## Choosing the pressure at which H11C23S2O2F5 (P-1) attains a required band gap

At which pressure does the band gap of H11C23S2O2F5 (P-1) reach 1.476 eV, to within 0.004 eV? Calculations with rVV10 in Quantum ESPRESSO are used to find out. A run may be requested at 0, 0.5, 1, 1.5 and 2 GPa, but not at any other setting.

At 0 GPa, the starting point, the result is 1.569 eV. With the first setting already at the limit of the range and its result too high, every remaining candidate lies on one side. Next in line is 1 GPa, with a result of 1.509 eV. A straight line through the last two runs reaches the target at about 1.55 GPa. The nearest available setting is 1.5 GPa, which gives 1.478 eV. The value lies inside the tolerance, so the search finishes with three runs.